## Searching among films that contain carbon for a crystal with a prescribed ionisation energy

We search 13 films that contain carbon for a crystal with an ionisation energy of 9.36 eV, accepting deviations up to 0.10 eV. Each candidate is calculated separately with PBE in CP2K.

Values of the mean nearest-neighbour distance from earlier calculations are available for all candidates and are listed below.

| candidate | crystal structure | film | mean nearest-neighbour distance (Å) |
|---|---|---|---|
| SnGeSiC(11-20) | P3m1 | 7.4 Å | 2.0635 |
| Si4GeC(110) | P-1 | 13.8 Å | 2.0221 |
| KCaCO3F(11-20) | – | 8 Å, O at the surface | 1.7721 |
| HfC(110) | zinc blende | 14.3 Å | 2.1375 |
| Al2CO(11-20) | R3m | 6.5 Å | 1.8702 |
| CO2(0001) | P3_121 | 7.7 Å | 1.3439 |
| SiGe2C(11-20) | P3m1 | 7.2 Å | 2.0722 |
| SiGeSn3C3(11-20) | R3m | 3.6 Å | 1.9379 |
| K3Ca3Se2C3O7F3(11-20) | – | 8 Å, Se at the surface | 1.8240 |
| KYC4(010) | C2/m | 9.7 Å | 1.7490 |
| AlInTeC(11-20) | R3m | 3.6 Å | 2.1936 |
| SiSn2C(11-20) | P3m1 | 7.8 Å | 2.2822 |
| PbCO3(010) | Pnma | 10.5 Å | 1.5482 |

For films that contain carbon, earlier results indicate that a larger mean nearest-neighbour distance mostly comes with a lower ionisation energy, so the next candidate is picked accordingly. The search starts with SiGeSn3C3(11-20), whose ionisation energy is calculated to be 4.31 eV. Because the last result is too low, we move to CO2(0001), whose mean nearest-neighbour distance of 1.3439 Å is smaller. The calculation yields 9.32 eV. The crystal therefore matches the target within the tolerance and is the one the search was looking for.